For Co8RhIr (P3m1), the biaxial strain in the (0001) plane giving a volume per atom of 11.969 Å³ (within 0.020 Å³) is determined by a series of PBE runs in VASP 6.6.1. Calculations are available for -1.5, -0.75, 0, +0.75 and +1.5 % only.

Starting at +0.75 %, a value of 11.925 Å³ is obtained. It is known that stretching a crystal usually gives it more volume. As the current value is too low, +1.5 % is run next and gives 12.049 Å³. The results for the neighbouring settings +0.75 % and +1.5 % bracket the target of 11.969 Å³, and no setting in between is available. Neither is within the tolerance. +0.75 % is closest, with 11.925 Å³. By linear interpolation the target corresponds to about +1.02 %.